We sought to identify which of 13 crystals that contain hafnium has a shear modulus of 152 GPa, to within 6 GPa, by calculating the shear modulus of one candidate at a time with PET-MAD-S 1.6 in UPET.

Earlier calculations provide the volume per atom of each candidate. These are collected in the following table.

<table>
<tr><th>candidate</th><th>structure</th><th>volume per atom (Å³)</th></tr>
<tr><td>ZrHfRe4</td><td>P6_3mc</td><td>17.24</td></tr>
<tr><td>Hf3CdN4</td><td>Pm-3m</td><td>11.89</td></tr>
<tr><td>Hf2SeSCl4</td><td>P4/mmm</td><td>31.30</td></tr>
<tr><td>HfMoCN</td><td>P3m1</td><td>10.83</td></tr>
<tr><td>Zr2HfN3</td><td>C2/m</td><td>11.99</td></tr>
<tr><td>ZrHf3N4</td><td>Cmmm</td><td>11.76</td></tr>
<tr><td>HfSi3Ge2C2</td><td>Cmm2</td><td>16.04</td></tr>
<tr><td>Hf3WSi2</td><td>C2</td><td>17.23</td></tr>
<tr><td>HfNb2VN4</td><td>P-6m2</td><td>10.36</td></tr>
<tr><td>Hf3TiMo2N6</td><td>P-62m</td><td>10.52</td></tr>
<tr><td>HfTi2CN2</td><td>I4mm</td><td>10.58</td></tr>
<tr><td>Zr3Hf3CN5</td><td>P2/m</td><td>12.06</td></tr>
<tr><td>ZrHfB2</td><td>P4/mmm</td><td>14.43</td></tr>
</table>

Earlier data for crystals that contain hafnium suggest that the volume per atom and the shear modulus vary in opposite directions: where the volume per atom is larger, the shear modulus is mostly lower. The choice of candidates followed this pattern.

The search started with HfTi2CN2, yielding 165 GPa. Since the value was too high, Zr2HfN3 was calculated next, its volume per atom of 11.99 Å³ being larger. The result was 132 GPa. A linear estimate based on the two latest results puts the target near a volume per atom of 11.14 Å³. The nearest remaining candidate is HfMoCN, with 10.83 Å³, which yielded 150 GPa. This crystal thus satisfies the target of 152 GPa and concludes the search.